### Which of the crystals of space group Immm has the wanted linear thermal expansion coefficient at 300 K

One candidate at a time, PET-OMAD-S runs in UPET 0.3.1 look for a crystal among 9 crystals of space group Immm with a linear thermal expansion coefficient at 300 K of 14.32 ×10⁻⁶/K, within 0.30 ×10⁻⁶/K. From earlier calculations, the candidates have the following shear moduli:

| candidate | shear modulus (GPa) |
|---|---|
| WGe3O8 | 117.8 |
| VPd2 | 88.7 |
| Ca2MgPd2 | 25.9 |
| TiTa2C3 | 165.4 |
| Li9Bi2Sb | 20.2 |
| Cu2Pt | 48.8 |
| TaPd2 | 79.0 |
| NiCu2 | 61.0 |
| NbPd2 | 81.9 |

The choice is guided by earlier results for crystals of space group Immm: a higher shear modulus has mostly come with a smaller linear thermal expansion coefficient at 300 K.

1. The first candidate, Li9Bi2Sb, gives 37.99 ×10⁻⁶/K.
2. This is too high. The next candidate should have a higher shear modulus. WGe3O8, at 117.8 GPa, gives 8.31 ×10⁻⁶/K.
3. From the last two results, a straight line points to a shear modulus near 98.0 GPa. VPd2 is nearest among those left, with 88.7 GPa, and gives 9.55 ×10⁻⁶/K.
4. The result is too low. Next comes NiCu2, whose shear modulus is lower (61.0 GPa). It gives 14.06 ×10⁻⁶/K.

This crystal fits the target, so the search stops here.